### Tuning the minimum direct gap of HfGeO4 (I4_1/a) through the strain along [100] under uniaxial stress

Which strain along [100] under uniaxial stress brings the minimum direct gap of HfGeO4 (I4_1/a) to 4.40 eV, within 0.01 eV? optB86b-vdW calculations in VASP give the answer. All crystal structures had been relaxed with another method, r2SCAN, before these runs. Calculations can be done at -1.2, 0, +1.2 and +2.4 % and at no other settings.

The first run, at 0 %, gives 4.49 eV. The result is too high. To find the direction, a second run is made at +2.4 %, which gives 4.29 eV. Drawing a straight line through the last two results puts the target near +1.1 %. The closest available setting is +1.2 %, which gives 4.41 eV. The result is within tolerance, which ends the search after three runs.